Using PET-MAD-S 1.6 in UPET, the share of S replaced by Se was adjusted from run to run to bring the lattice parameter a of Mg2GaAgS4 (Pmn2_1) to 8.244 Å, within 0.020 Å. The available settings are limited to 0, 37.5, 50, 87.5 and 100 %.

Run 1 is at 0 % and gives 8.065 Å. An undershoot at the very first run, which used the outermost setting, leaves a single direction open. Moving one step in that direction, to 50 %, gives 8.240 Å. With 8.240 Å at 50 %, the condition is satisfied and the search ends after two runs.